**Matching a target net spin moment per atom among crystals with the Heusler structure**

Which of 12 crystals with the Heusler structure has a net spin moment per atom of 0.79 μB, within 0.04 μB? The net spin moment per atom is calculated for one candidate at a time, with LDA in CP2K. These calculations start from structures that had already been relaxed with PBEsol.

The table lists the density of states near the Fermi level of each candidate, taken from earlier calculations.

```
candidate,DOS within 0.2 eV of the Fermi level (states/eV per atom)
VCo2Sn,1.165
CrCo2Si,2.579
MnNi2Sn,0.624
MnNi2Sb,0.553
CrGaCo2,1.075
CrAlCo2,1.030
MnNi2Ge,0.636
MnAlCo2,0.557
AlFe2Sn,0.949
MnCo2Si,0.294
MnGaCo2,0.591
TiCo2Sn,0.384
```

Within crystals with the Heusler structure, those with a higher density of states near the Fermi level have mostly shown a smaller net spin moment per atom in earlier results, and this guides the search.

1. First in line is VCo2Sn, with a calculated value of 0.73 μB.
2. The result lies below the target. The next candidate therefore has a lower density of states near the Fermi level: CrGaCo2, at 1.075 states/eV per atom, which gives 0.76 μB.

This is the crystal that was sought, and no further candidates need to be checked.